Here we search for the pressure that gives Ti3AlC (Pm-3m) a mean nearest-neighbour distance of 2.230 Å, within 0.002 Å, using PBEsol in VASP. Keep in mind that runs can be done at 0, 2, 4 and 6 GPa and nowhere in between.

At 6 GPa, the first result is 2.217 Å. The current value is too low. Since pressure usually brings the atoms closer together, we choose 4 GPa, and the result is 2.225 Å. From the last two runs, a linear estimate puts the target at about 2.8 GPa. At 2 GPa, the nearest available setting, the result is 2.233 Å. Here the search ends without a match. The results for 2 GPa and 4 GPa bracket 2.230 Å, but neither is close enough. The best available is 2 GPa, giving 2.233 Å. Straight-line interpolation puts the target at about 2.8 GPa.